Search over 11 crystals that contain cadmium. Target effective electron mass: 0.42 mₑ within 0.01 mₑ. Each candidate is a separate PBEsol calculation in SIESTA. Table of band gaps, one per candidate, from earlier calculations:

| candidate | band gap (eV) |
|---|---|
| Mg6Cd2Se3S5 (P3m1) | 1.458 |
| Mg3Cd3P4 (P-42m) | 0.311 |
| MgSc4CdO8 (F-43m) | 3.535 |
| Zn3Cd2Se2S3 (R3m) | 1.326 |
| MgZn3Cd2O6 (P1) | 0.535 |
| ZnCdC2O6 (R-3) | 3.362 |
| Be4CdTe4S (Imm2) | 2.267 |
| MgAl4CdO8 (F-43m) | 3.526 |
| Mg3ZnCd2O6 (P1) | 1.284 |
| Zn3Cd3Se2S4 (P3m1) | 1.285 |
| MgZnCdTe3 (P3m1) | 1.080 |

Guide for this search: among crystals that contain cadmium, those with a larger band gap mostly have a larger effective electron mass. This comes from earlier results.

1. The search starts with MgAl4CdO8, which gives 0.34 mₑ.
2. That is too low. Next comes a crystal with a larger band gap: MgSc4CdO8, at 3.535 eV. It gives 0.43 mₑ.

With 0.43 mₑ, MgSc4CdO8 meets the target. Two runs were needed.